This search looks for the uniaxial strain along x that gives MoSi2 (I4/mmm) a pressure of 3.4 GPa, within 0.4 GPa. Each run is a calculation with PBE in the unnamed plane-wave code. Runs were possible at a fixed set of values, namely -3, -2.5, -2, -1.5, -1, -0.5, +0.5, +1, +1.5, +2, +2.5 and +3 %.

The search begins at -1 %, which gives 2.0 GPa.

The value stands too low at this point. Because stretching a crystal lowers the pressure in it, the right move is clear. The search goes to -2 %. There it finds 4.2 GPa.

The last two runs define a straight line. It hits the target at roughly -1.64 %. At -1.5 %, the nearest setting, the value is 3.1 GPa.

The value falls within the tolerance. With three runs, the search is complete.